**Density of ThCr2B6 (Immm) as a function of strain along [001] under uniaxial stress**

Goal: find the strain along [001] under uniaxial stress at which the density of ThCr2B6 (Immm) reaches 7.873 g/cm³, within 0.007 g/cm³. Calculations with r2SCAN in VASP are used to answer this. Available settings for the runs: -3, -2, -1 and 0 %, and no others.

First run at 0 %: 7.825 g/cm³. With the value too low and the fact that stretching a crystal usually lowers its density, -2 % is the next setting to run. It yields 7.917 g/cm³. The target should fall at about -1.0 %, going by a straight line through the last two runs. -1 % is the nearest available choice and gives 7.871 g/cm³. That is within tolerance, so the search stops here.

Runs so far, in chronological order:

```
strain (%)  density (g/cm³)
0                     7.825
-2                    7.917
-1                    7.871
```